In search of the right biaxial strain in the (001) plane: the density of BaSe (rock salt)

At which biaxial strain in the (001) plane does the density of BaSe (rock salt) come to 4.779 g/cm³, within 0.009 g/cm³? I tried to answer this with MACE-MPA-0 calculations in MACE. The settings available to me were limited to 0, +0.8, +1.6 and +2.4 %.

I began with +1.6 %, which gives 4.723 g/cm³. So far the value was too low. It is well established that stretching a crystal usually lowers its density, so the next setting to try was 0 %, and it gave 4.843 g/cm³. The linear estimate from the last two runs is about +0.85 %. The nearest setting I can use is +0.8 %, which gives 4.783 g/cm³. That is close enough to the target of 4.779 g/cm³, so the search ends after three runs.